Goal: among 12 films that contain sulfur, one with an ionisation energy of 4.7 eV, within 0.1 eV. I run r2SCAN+D4 in the unnamed plane-wave code on the candidates one after the other. The band gap for every candidate is known from previous runs. Here they are:

```
candidate,crystal structure,film,band gap (eV)
Cd2SeS(110),I-42d,8.4 Å,1.9
Ga4CdBi4S(010),R3m,4.4 Å,1.1
MgCdS2(11-20),P3m1,4.0 Å,3.4
KAuS(100),Cmcm,6.3 Å,2.5
Zn2Cd2SeS3(11-20),R3m,10.0 Å,2.1
AgGaS2(110),I-42d,18.0 Å,1.9
ZnBe3TeSe2S(010),Cm,11.4 Å,2.2
In2S3(10-10),R-3c,5.7 Å,2.3
CdS(10-10),wurtzite,14.3 Å,1.8
CaCu2S2(11-20),P-3m1,15.4 Å,1.6
MgCdHg3S5(100),Imm2,8.3 Å,1.4
Cu2SiS3(110),Cmc2_1,16.3 Å,1.5
```

I go by a trend among films that contain sulfur: a larger band gap usually comes with a higher ionisation energy.

Starting with MgCdS2(11-20), I get an ionisation energy of 6.7 eV. Too high. I moved to Zn2Cd2SeS3(11-20), whose band gap is smaller (2.1 eV), and got 6.1 eV. The result is above the target, so I picked Ga4CdBi4S(010), with a smaller band gap of 1.1 eV. Result: 4.7 eV. Good enough: this crystal meets the target, and it took three runs.